Finding the share of B replaced by C that gives Nb3B2 (P4/mbm) the wanted lattice parameter c

Which share of B replaced by C gives Nb3B2 (P4/mbm) a lattice parameter c of 3.2556 Å, within 0.0040 Å? Calculations with PBEsol in the unnamed plane-wave code settle this. We pick the answer from 0, 25, 50, 75 and 100 %, because those are the only settings we can run.

Our first run uses 75 % and returns 3.2086 Å. The value is too low. With only one run we cannot tell the direction, so a second run at 25 % follows and gives 3.2652 Å. The target lies between the results at 25 % and 75 %, so we try 50 %, which lies between them. It gives 3.2563 Å. That is within the tolerance, so no further runs are needed.